Selecting from crystals of space group I4/mmm by extinction coefficient at 589 nm

Target: an extinction coefficient at 589 nm of 1.414, tolerance 0.100, among 9 crystals of space group I4/mmm. The calculations use r2SCAN in VASP and treat one candidate at a time. Earlier calculations supply the band gaps listed here for all candidates.

```
candidate	band gap (eV)
PdPb3O4	0.000
Ba2SnO4	3.422
Cd3Te2Se	0.000
In	0.000
CaTa2Bi2O9	2.624
La2CuO4	0.000
Ba3In2O6	1.348
Lu5YAl2N2	0.000
BaTa2Bi2O9	2.587
```

Earlier results on crystals of space group I4/mmm guide the selection. Where the band gap is larger, the extinction coefficient at 589 nm is mostly lower.

For CaTa2Bi2O9, the first candidate, the calculation gives 0.000. That is too low, so the next candidate has a smaller band gap: BaTa2Bi2O9, at 2.587 eV. It gives 0.000. The value is too low. Next comes Ba3In2O6, with a smaller band gap of 1.348 eV, and it gives 0.311. The result falls short of the target. We move to a smaller band gap and pick PdPb3O4 (0.000 eV), which gives 1.476. This crystal meets the target of 1.414. The search ends after four runs.